Dependence of the band gap of Si2N2O (Cmc2_1) on share of Si replaced by Ge

Calculations with PBEsol, performed in the unnamed plane-wave code, were used to establish at which share of Si replaced by Ge the band gap of Si2N2O (Cmc2_1) came to 4.9 eV within a tolerance of 0.1 eV. Runs were possible only at the following settings: 0, 25, 50, 75 and 100 %.

At 25 %, the initial calculation yielded 4.2 eV. Being too low, the result called for a second run, since one run alone did not indicate the direction. At 50 %, the value was 3.8 eV. The change had been in the wrong direction, so a run at 0 %, on the other side, followed and gave 4.9 eV. As this was within the tolerance, the search stopped at that point.